Among 13 crystals that contain silicon, a crystal with a band gap of 5.30 eV, within 0.20 eV, was sought. The band gap was calculated for one candidate at a time with TPSS in VASP 6.6.1. Prior to these calculations, the crystal structures were relaxed with PBEsol.

The mean atomic mass of each candidate, known beforehand, is listed below.

| candidate | mean atomic mass (u) |
|---|---|
| Si3SnO8 (P3) | 27.58 |
| Al2Si2O7 (C2/c) | 20.19 |
| Co2RuSi6 (P-3m1) | 43.05 |
| TiSi2 (Fddd) | 34.68 |
| Pd2Pt3Si3Ge2 (Cmmm) | 102.76 |
| Si3Ge5 (Pmm2) | 55.93 |
| SnSiO4 (C222_1) | 35.13 |
| ZrHfSiGeO8 (I-4m2) | 41.54 |
| Si3Ge2C (P3m1) | 40.25 |
| TiSiN2O (Cc) | 23.99 |
| Si3Ge3N8 (R3) | 29.59 |
| Si3GeC2 (Cmc2_1) | 30.15 |
| TaW3Si8 (Cmmm) | 79.76 |

The choice of candidates relied on earlier results for crystals that contain silicon, in which the band gap is mostly smaller where the mean atomic mass is higher. The search starts with TiSiN2O, which gives 2.59 eV. Since the value falls short of the target, Al2Si2O7 was taken next because of its lower mean atomic mass of 20.19 u. The result is 5.38 eV. This crystal meets the criterion, and the search stops here.